At which pressure does the band gap of Pb3Te2Se (P-3m1) reach 0.636 eV, within 0.008 eV? Calculations with PBE in FLEUR answer this. The data set covers 0, 1, 2 and 3 GPa and no other settings.

We start at 0 GPa. This gives 0.685 eV. The first result, from an end setting, was too high. Settings on one side are all that is left. We try 2 GPa next. The result is 0.582 eV.

A linear estimate from the last two runs gives about 1.0 GPa. We run at the nearest setting, 1 GPa, and get 0.631 eV. This is within the tolerance. The search ends here.